## Which of the crystals that contain cadmium has the wanted Young's modulus

Problem: find a crystal among 10 crystals that contain cadmium with a Young's modulus of 41.7 GPa, within 3.0 GPa. Method: calculate the Young's modulus with MACE-MPA-0 in MACE 0.3.16, candidate by candidate.

From earlier calculations we know the volume per atom of each candidate. These values are collected below.

| candidate | volume per atom (Å³) |
|---|---|
| MgZnCdO3 (P1) | 13.8 |
| MgZnCd2TeSe3 (P1) | 29.2 |
| HfAl2CdO6 (P-3m1) | 11.4 |
| Al2Cd3HgPd2 (Pm) | 19.5 |
| CdSnAsP (R3m) | 27.9 |
| ZnCdSn2As4 (I-4) | 27.8 |
| Y2ZrCdO6 (P2_1/c) | 14.2 |
| Cd4Se3S (Pmmm) | 23.0 |
| Cd3PbTe4 (Pm-3m) | 30.6 |
| CdFeTe2 (P-4m2) | 32.4 |

The choice is guided by earlier results for crystals that contain cadmium, in which a larger volume per atom mostly comes with a lower Young's modulus.

1. Our first choice is CdFeTe2, and its Young's modulus is 37.2 GPa.
2. The value falls short of the target, which points to a crystal with a smaller volume per atom. MgZnCd2TeSe3 has 29.2 Å³, and its calculation gives 43.2 GPa.

This is the crystal we were looking for, so the search ends here.